### Crystals of space group P3m1: search for a given effective hole mass

Goal: find among 14 crystals of space group P3m1 a crystal whose effective hole mass is 0.88 mₑ, within 0.04 mₑ. Each candidate was calculated separately with WC in SIESTA 5.4.2.

Values of band gap for all candidates were available from earlier calculations:

```json
[
  {"candidate": "ScGaO3", "band gap (eV)": 2.52},
  {"candidate": "Al2Ga3InP6", "band gap (eV)": 0.95},
  {"candidate": "MgZnCdTe3", "band gap (eV)": 1.12},
  {"candidate": "Mg3Cd3Se5S", "band gap (eV)": 1.27},
  {"candidate": "ZnBeTeSe", "band gap (eV)": 1.39},
  {"candidate": "CsHfTlF6", "band gap (eV)": 5.85},
  {"candidate": "MgZn2CdS4", "band gap (eV)": 1.72},
  {"candidate": "Be3Cd3Se5S", "band gap (eV)": 0.94},
  {"candidate": "MgZn2CdTe4", "band gap (eV)": 0.98},
  {"candidate": "Mg3ZnSe4", "band gap (eV)": 2.00},
  {"candidate": "CuAuI2", "band gap (eV)": 0.51},
  {"candidate": "HfSiC2", "band gap (eV)": 1.19},
  {"candidate": "MgZnCdS3", "band gap (eV)": 1.79},
  {"candidate": "NaLiS2", "band gap (eV)": 1.04}
]
```

For crystals of space group P3m1, earlier results indicated that the effective hole mass is mostly larger where the band gap is larger. The choice was guided by this. First calculated was Al2Ga3InP6, with an effective hole mass of 0.32 mₑ. This was too low, so a crystal with a larger band gap came next: Mg3ZnSe4, whose band gap is 2.00 eV. It gave 0.45 mₑ. Joining the last two results by a straight line gave a band gap of about 5.47 eV. We took CsHfTlF6, the nearest remaining candidate at 5.85 eV, and got 2.37 mₑ. A straight line through the last two results put the target at a band gap of about 2.86 eV. The nearest remaining candidate was ScGaO3 (2.52 eV), which gave 0.90 mₑ. This crystal met 0.88 mₑ, which ended the search after four runs.